The hunt for a set volume per atom among crystals of space group Pnma

The search here runs through 12 crystals of space group Pnma, looking for a volume per atom of 10.3 Å³ within 0.2 Å³. Each candidate is calculated in turn with LDA, using SIESTA. The table below lists the mean atomic mass of each candidate, known beforehand.

```
candidate	mean atomic mass (u)
NbP	61.9
PdSi	67.3
LiFeNO4	20.1
SrF2	41.9
IrSi	110.2
NiGe	65.7
PtSi	111.6
NiSi	43.4
LiNiP	32.2
Pt2Ge	154.3
Li3VO4	17.0
CaMnO3	28.6
```

Guided by earlier results for crystals of space group Pnma, the search relies on the finding that those with a higher mean atomic mass mostly show a larger volume per atom.

The first candidate is SrF2, and its volume per atom comes out as 13.8 Å³.

Too high, then. Next is Li3VO4, whose mean atomic mass of 17.0 u is lower, and it yields 10.3 Å³.

Done: Li3VO4 gives 10.3 Å³, which meets the target after two runs.